Calculations with HSE06 in VASP were used to find, among 9 crystals that contain silicon, one whose band gap is 6.6 eV, within 0.2 eV. One candidate was calculated at a time. Structural relaxation had been carried out beforehand with LDA.

Known values of the mean atomic mass for all candidates are listed below.

```json
[
  {"candidate": "Zr2TiSiO8 (Pmm2)", "mean atomic mass (u)": 32.20},
  {"candidate": "Si2GeO6 (C222)", "mean atomic mass (u)": 24.98},
  {"candidate": "Ca4SiBr4 (P-43m)", "mean atomic mass (u)": 56.45},
  {"candidate": "Ca4SiIBr3 (P-43m)", "mean atomic mass (u)": 61.67},
  {"candidate": "SiGeO4 (F-43m)", "mean atomic mass (u)": 27.45},
  {"candidate": "Si3As4 (P-43m)", "mean atomic mass (u)": 54.85},
  {"candidate": "SiGe (zinc blende)", "mean atomic mass (u)": 50.36},
  {"candidate": "SiGePb2O8 (Pm)", "mean atomic mass (u)": 53.59},
  {"candidate": "W2MoSi3Ge3 (C2)", "mean atomic mass (u)": 85.09}
]
```

Among crystals that contain silicon, earlier results indicate that the band gap is mostly smaller where the mean atomic mass is higher. This served as a guide in the search.

First, SiGe was calculated, with a result of 1.1 eV.

Too low, so the search moved to a lower mean atomic mass, choosing Si2GeO6 at 24.98 u. It gave 6.6 eV.

The tolerance is met, so this is the crystal that was being looked for.